For SrHfO3 (cubic perovskite), the pressure is sought at which the lattice parameter a amounts to 4.000 Å, with a tolerance of 0.003 Å. Calculations with LDA in SIESTA serve to find it. The settings open to calculation are restricted to 0, 3, 6 and 9 GPa.

A value of 4.038 Å results from the first run, at 3 GPa. Because the current result is too high and pressure usually shortens the lattice parameters, the search proceeds to 6 GPa. The value found there is 4.019 Å. From a straight line through the two most recent results, the target is expected at about 9.0 GPa. At 9 GPa, the closest setting available, 4.001 Å is obtained. The tolerance is thereby met, and no further runs are needed.